Calculations with PBE in CP2K 2026.2 are made for one candidate after another, to find which of 16 crystals that contain lithium has a formation energy of 0.399 eV/atom within 0.090 eV/atom. The table below lists the mean nearest-neighbour distance for each candidate, taken from earlier calculations.

| candidate | mean nearest-neighbour distance (Å) |
|---|---|
| LiCdAsO4 (I-4) | 1.843 |
| CaLiP (P-62m) | 2.770 |
| Li2P3 (C2/m) | 2.301 |
| Li2Ta2PbO7 (I4/mmm) | 2.047 |
| Li2HfTa (Pmm2) | 2.822 |
| LiNbBr3 (P6_3/mmc) | 2.551 |
| LiVO3 (C2/c) | 1.762 |
| LiInS (P4/mmm) | 2.572 |
| KLiTa2O6 (Cmmm) | 2.141 |
| Li3AgSe2 (R-3m) | 2.561 |
| Li2As3 (C2/m) | 2.490 |
| Li6MoSiO8 (Pm) | 1.797 |
| NaLiH2 (P4/mmm) | 2.252 |
| NaLiCo2O4 (R-3m) | 2.021 |
| LiZn (Fd-3m) | 2.675 |
| Li2TaAsO6 (P4/m) | 1.975 |

Among crystals that contain lithium, a larger mean nearest-neighbour distance has in earlier results mostly gone with a higher formation energy. The search makes use of this.

1. The first candidate is LiVO3, whose formation energy comes out as -2.358 eV/atom.
2. The value lies below the target. The next candidate has a larger mean nearest-neighbour distance: Li2HfTa, at 2.822 Å, which gives 0.390 eV/atom.

This crystal fulfils the requirement. No further candidates are examined.